Question: at which biaxial strain in the (010) plane does the band gap of YInN2 (Cm) reach 0.797 eV, within 0.030 eV? Answered by calculations with LDA in CP2K. Structural relaxation was done separately, with PBEsol. The admissible settings are 0, +1.2, +2.4 and +3.6 %, and no others.

At 0 %, the first run gives 1.153 eV.

Since the first run already sat at an end of the range and came out too high, every remaining candidate lies on one side of it. Next: +1.2 %. Result: 1.055 eV.

Estimate (straight line, last two runs): +4.4 %. Available setting closest to it: +3.6 %, with 0.732 eV.

Since the target falls between the results at +1.2 % and +3.6 %, the next run is at +2.4 %, which lies between them. Result: 0.896 eV.

The target 0.797 eV falls between the results for +2.4 % and +3.6 %, which are adjacent settings. Both miss the tolerance. Closest: +3.6 %, at 0.732 eV. A straight line between the two results crosses the target near +3.1 %.